## Control of mean nearest-neighbour distance in ReMoO6 (P4/mmm) by biaxial strain in the (001) plane

This section searches for the biaxial strain in the (001) plane that gives ReMoO6 (P4/mmm) a mean nearest-neighbour distance of 1.8588 Å, with a tolerance of 0.0020 Å. All runs use r2SCAN, as implemented in the unnamed code. Calculations are available only at -2, -1, 0, +1 and +2 %.

At 0 %, the first run yields 1.8673 Å. It is known that stretching a crystal usually moves its atoms apart. With the value so far too high, the search moves to −2 %, which yields 1.8470 Å. A straight line through the two latest runs meets the target at roughly −0.8 %. The next run is therefore at −1 %, the nearest available setting, giving 1.8586 Å. The target value 1.8588 Å is reached within the tolerance, which ends the search.

The table below lists all runs described above, in the order in which they were performed.

```
strain (%)  mean nearest-neighbour distance (Å)
0                                        1.8673
−2                                       1.8470
−1                                       1.8586
```